Problem: which of 12 point defects in crystals that contain titanium has a defect formation energy of 12.5 eV within 0.3 eV? The defect formation energy is calculated one candidate at a time with r2SCAN in VASP. Values of maximum shift of a host atom for the candidates, from earlier calculations:

```
candidate    crystal structure                                                     defect  max. shift of a host atom (Å)
ZrHfTiGeO8                 I-4                 O vacancy (next to 1 Ti), cell of 23 atoms                            0.2
Ti8C5                     R-3m                 Ti vacancy (3-fold site), cell of 25 atoms                            0.1
TiMoN2                P6_3/mmc                               Mo vacancy, cell of 31 atoms                            0.3
Ba2ZrTiO6                Fm-3m                        Ti-on-Zr antisite, cell of 40 atoms                            0.2
Ti3MoSi4                    Pm                        Ti-on-Mo antisite, cell of 32 atoms                            0.0
TiTaAl6                   Cmmm                        Ti-on-Ta antisite, cell of 32 atoms                            0.0
Hf2Ti2CN3                  R3m                           N interstitial, cell of 33 atoms                            0.3
Ti4Nb3Al9               P4/mmm          Al-on-Ti antisite (site 2 of 3), cell of 32 atoms                            0.1
Ti5V3Si8                  Cmmm  Si vacancy (next to 4 Si, 6 Ti and 2 V), cell of 31 atoms                            0.1
HfTi4Pb5O15                 Cm                 Ti vacancy (site 2 of 4), cell of 24 atoms                            1.3
BaTiB2O6                   R-3                                O vacancy, cell of 29 atoms                            0.4
Ti3V2Si3              P6_3/mcm                                V vacancy, cell of 31 atoms                            0.0
```

In earlier results for point defects in crystals that contain titanium, the defect formation energy mostly rises with the maximum shift of a host atom: a larger maximum shift of a host atom goes with a higher defect formation energy. The candidates are chosen accordingly. Run 1: the V vacancy in Ti3V2Si3, 2.9 eV. Since the value lies below the target, the Ti vacancy in HfTi4Pb5O15 is chosen for its larger maximum shift of a host atom of 1.3 Å. It yields 12.4 eV. With this result the crystal matches the target of 12.5 eV within the tolerance, and the search stops.